Which of 15 point defects in crystals that contain cadmium has a defect formation energy of 1.662 eV, within 0.100 eV? To find out, the defect formation energy is calculated for one candidate at a time with PET-OMAD-S in UPET 0.3.1. Before the search begins, it helps to recall the maximum shift of a host atom of each candidate, which earlier calculations have already provided. These values are given in the following table.

| candidate | crystal structure | defect | max. shift of a host atom (Å) |
|---|---|---|---|
| Zn5Cd5Te8S2 | Cm | Zn interstitial, cell of 41 atoms | 1.11 |
| MgZnCdHgTe4 | I-4 | Zn-on-Mg antisite, cell of 32 atoms | 0.12 |
| Zn3BeCd4Te8 | Pm | Cd vacancy (site 4 of 4), cell of 31 atoms | 0.37 |
| Cd2HgTe3 | I-4m2 | Hg vacancy, cell of 29 atoms | 0.34 |
| CdHgSnS4 | I-4 | Cd-on-Hg antisite, cell of 35 atoms | 0.02 |
| Zn3CdHg3Te7 | R3m | Hg-on-Zn antisite (site 3 of 3), cell of 42 atoms | 0.15 |
| CdHg2Te3 | P3m1 | Cd-on-Te antisite (next to 4 Hg), cell of 24 atoms | 0.16 |
| Cd4Se3S | Pm-3m | Se-on-S antisite, cell of 32 atoms | 0.06 |
| Cd2TeSe | P3m1 | Te-on-Se antisite, cell of 36 atoms | 0.16 |
| MgZnCdTe3 | P3m1 | Cd interstitial, cell of 25 atoms | 0.20 |
| ZnCd3SeS3 | P3m1 | Se-on-S antisite (site 2 of 3), cell of 32 atoms | 0.11 |
| CdZnS2 | R3m | S vacancy (next to 4 Zn), cell of 31 atoms | 0.66 |
| Cd2Rh | P4/mmm | Cd-on-Rh antisite, −0.8% biaxial strain in the (001) plane, cell of 24 atoms | 0.07 |
| ZnCdO2 | P3m1 | Zn-on-Cd antisite, cell of 36 atoms | 0.21 |
| CdRh2Sn | Heusler | Sn vacancy, cell of 31 atoms | 0.12 |

Earlier results for point defects in crystals that contain cadmium show that those with a larger maximum shift of a host atom mostly have a higher defect formation energy as well. This trend guides the choice of which candidate to try next.

1. The first candidate is the Cd vacancy in Zn3BeCd4Te8, and its defect formation energy comes out as 1.927 eV.
2. Since the value lies above the target, we turn to a crystal with a smaller maximum shift of a host atom, namely the Hg vacancy in Cd2HgTe3 with 0.34 Å, and obtain 1.615 eV.

With that, the search is over, since this crystal matches the target within the tolerance after two runs.